**Finding the thickness of a film with (110) faces at which Sr (bcc) reaches the wanted mean nearest-neighbour distance**

Using PBEsol in VASP, we search for the thickness of a film with (110) faces at which the mean nearest-neighbour distance of Sr (bcc) equals 3.965 Å within 0.001 Å. The available settings are limited to 6.6, 9.9, 13.2 and 16.5 Å.

At 6.6 Å, the first run gives 3.900 Å.

Since the first run, at an extreme setting, came out too low, settings on only one side are left. Next: 9.9 Å, giving 3.966 Å. The target, 3.965 Å, is met within tolerance. Search complete.